CdCl2 (P-4m2) and its mean nearest-neighbour distance: a scan of share of Cl replaced by Br

The mean nearest-neighbour distance of CdCl2 (P-4m2) is calculated at several values of share of Cl replaced by Br with SevenNet-l3i5+D3(BJ) in SevenNet 0.13.0, until it reaches 2.5336 Å to within 0.0050 Å. The settings open to calculation are limited to 0, 25, 50, 75 and 100 %.

At 50 %, the first calculation gives 2.5474 Å. This is too high, and a single run does not show which way to move, so a second run is made at 25 %. It gives 2.5211 Å. No available setting reaches 2.5336 Å within the tolerance. The adjacent settings 25 % and 50 % give results on either side of it. Setting 25 % is the closer, with 2.5211 Å, and a linear estimate between the two gives about 37 %.